## A prescribed uniaxial stress for TaNbW2 (P2/m) and the strain along [010] under uniaxial stress required to reach it

It is asked at which strain along [010] under uniaxial stress the uniaxial stress of TaNbW2 (P2/m) reaches -6.8 GPa, within 0.7 GPa. The question is answered by calculations with MACE-MPA-0 in MACE. The settings open to calculation are restricted to -3, -1.5, +1.5 and +3 %.

The starting point is -1.5 %, for which -3.6 GPa is found. The value obtained so far is too high. Since more stretching needs more tensile stress, the next run is made at -3 %, which gives -7.2 GPa. At -3 %, a value of -7.2 GPa is obtained, which meets the target. In all, two runs were required. Interpolation between the runs places the exact value of -6.8 GPa at about -2.83 %.